## Finding the share of Ga replaced by Al that gives Ga5SbP4 (Imm2) a set volume per atom

For Ga5SbP4 (Imm2), the share of Ga replaced by Al that gives a volume per atom of 21.96 Å³, within 0.02 Å³, is sought with PET-MAD-S 1.6 calculations in UPET. The search is limited to runs at 0, 20, 60, 80 and 100 %.

At 80 %, the result is 22.02 Å³.

Too high so far. With a single run the direction is unknown, so 20 % is tried next: 21.78 Å³.

On a straight line through the last two points, the target lies at about 65 %. A run at the nearest setting, 60 %, gives 21.95 Å³.

That meets the target of 21.96 Å³ within tolerance. The search stops here, after three runs.